Calculations with PBEsol in GPAW were run on one candidate at a time to find which of 12 titanium-doped crystals had a maximum gap near the Fermi level of 1.55 eV, within 0.10 eV.

Earlier calculations had already given distance to the site's neighbours for every candidate. These values are listed below.

```
candidate   crystal structure                      defect  mean distance to neighbours (Å)
Al2CO                   P-6m2  Ti-doped, cell of 32 atoms                            2.059
VAlSe4                    I-4  Ti-doped, cell of 30 atoms                            2.385
TaCu3Se3S                 R3m  Ti-doped, cell of 32 atoms                            2.381
YVO4                 I4_1/amd  Ti-doped, cell of 36 atoms                            1.802
Zr3HfO8                  Pmm2  Ti-doped, cell of 24 atoms                            1.881
AlInS3                    R3c  Ti-doped, cell of 30 atoms                            2.465
Cs2NaScCl6              Fm-3m  Ti-doped, cell of 40 atoms                            2.414
Al3As2P                  Imm2  Ti-doped, cell of 30 atoms                            2.464
ScAl2InO6                  R3  Ti-doped, cell of 40 atoms                            2.059
ZnCo2S4                spinel  Ti-doped, cell of 28 atoms                            2.409
Ga2InAs3                I-4m2  Ti-doped, cell of 30 atoms                            2.485
SnS2                    Fd-3m  Ti-doped, cell of 24 atoms                            2.455
```

For titanium-doped crystals, earlier results indicated that maximum gap near the Fermi level mostly fell as distance to the site's neighbours rose, with a larger distance to the site's neighbours giving a smaller maximum gap near the Fermi level. Candidates were chosen accordingly. For the first candidate, Ti-doped Al3As2P, the calculated maximum gap near the Fermi level was 1.07 eV. Since the last result fell short of the target, Ti-doped TaCu3Se3S was tried next, as its distance to the site's neighbours of 2.381 Å was smaller. It gave 1.54 eV. Its result lay close enough to the target of 1.55 eV, so this was the crystal that was looked for.